The goal is a mean nearest-neighbour distance of 2.57 Å, within 0.04 Å. The candidates are 13 crystals that contain phosphorus. We compute them one by one using r2SCAN in the unnamed code. For each candidate, the mean atomic mass is already known. Here it is:

| candidate | mean atomic mass (u) |
|---|---|
| Ga7As6P (R3m) | 69 |
| AlIn3AsP3 (Cm) | 67 |
| Cu2SiSnP4 (I-4) | 50 |
| Cd2PCl (R3m) | 73 |
| Al5InP6 (P31m) | 36 |
| Ba4P2O (Cmce) | 90 |
| BiPO4 (Pbcn) | 51 |
| SrPdP (P6_3/mmc) | 75 |
| LiTaInP3 (Ama2) | 66 |
| GaIn5BiP5 (Pmm2) | 84 |
| TaPO4 (Cmmm) | 46 |
| FeP (Pnma) | 43 |
| Ir2P (antifluorite) | 138 |

Earlier results for crystals that contain phosphorus show a trend. Those with a higher mean atomic mass mostly have a larger mean nearest-neighbour distance. We use this to guide the choice.

The first candidate is Al5InP6. Its mean nearest-neighbour distance comes out at 2.38 Å. Too low. We move to BiPO4, whose mean atomic mass is higher at 51 u. That gives 1.69 Å. With BiPO4, we got further from the target. The rule of thumb did not hold here. The mean atomic mass clearly is not the whole story. We fell short. So we pick Ba4P2O, which has a higher mean atomic mass of 90 u. The result is 2.88 Å. Use the last two results for a linear estimate. It gives a mean atomic mass near 80 u. The best match left is GaIn5BiP5, at 84 u, which gives 2.56 Å. This meets 2.57 Å within the tolerance. So the search has found its crystal.